At which pressure does the lattice parameter c of Zr2AlPd3Cl2 (I-4m2) reach 26.1068 Å, within 0.0400 Å? Runs with PBE+D3(BJ) in the unnamed code answer this. Runs are restricted to 0, 0.5, 1, 1.5 and 2 GPa, and the search is confined to these settings.

Starting at 0 GPa, the result is 26.2203 Å.

It is known that pressure usually shortens the lattice parameters. Because the current value is too high, the next run used 0.5 GPa and obtained 26.0361 Å.

No setting reaches the target. The neighbouring settings 0 GPa and 0.5 GPa bracket 26.1068 Å, but neither result is within the tolerance. The closer one is 0.5 GPa, at 26.0361 Å, and a straight line between the two results would reach the target at about 0.31 GPa.